The aim here is to find the strain along [1-100] under uniaxial stress at which Mo2SeS3 (P3m1) has a transverse strain of -0.5 %, within 0.1 %, using rev-vdW-DF2 calculations in CP2K. The permitted settings are fixed at -3, -1.5, +1.5 and +3 %, and no other values can be requested.

A first calculation at -1.5 % returns 0.3 %. At this point the result is too high. It is known that a crystal that is stretched in one direction usually shrinks across it, so the search moves to +3 %, obtaining -0.6 %.

With this value inside the tolerance, the workflow finishes. For reference, interpolating between runs places exactly -0.5 % at around +2.50 %.